# The effective hole mass of crystals of four elements compared with a target value

Which of 12 crystals of four elements has an effective hole mass of 1.926 mₑ, within 0.070 mₑ? The effective hole mass is calculated for one candidate at a time, with mBJ in VASP. Prior to these calculations, all structures were relaxed with r2SCAN. Values of the minimum direct gap from earlier calculations are given below for all candidates.

```
candidate	structure	minimum direct gap (eV)
BaHf2PbO6	P4/mmm	4.74
YScAl4N6	Cm	3.72
CaAlBiO	P6_3mc	1.92
YInCd2O5	P6_3/mmc	2.70
ZrHf2SnO8	I-42m	5.38
Al8In2Sb5P5	Cm	1.04
Sc2AlGaS6	Cm	1.60
MgSc4ZnO8	F-43m	5.05
CaHgSO	P6_3mc	2.06
ZrHfPb2O6	Fm-3m	3.57
CaHfAl2O6	I-42m	4.74
ZnHgTeS	P3m1	0.37
```

Earlier results for crystals of four elements show that those with a larger minimum direct gap mostly have a larger effective hole mass. This was used to guide the choice of candidates.

The calculation for the first candidate, ZrHfPb2O6, yields 0.600 mₑ.

Since the value is too low, a candidate with a larger minimum direct gap is chosen. ZrHf2SnO8 (5.38 eV) gives 1.892 mₑ.

The target of 1.926 mₑ is matched within the tolerance by this crystal, and the search was closed after two runs.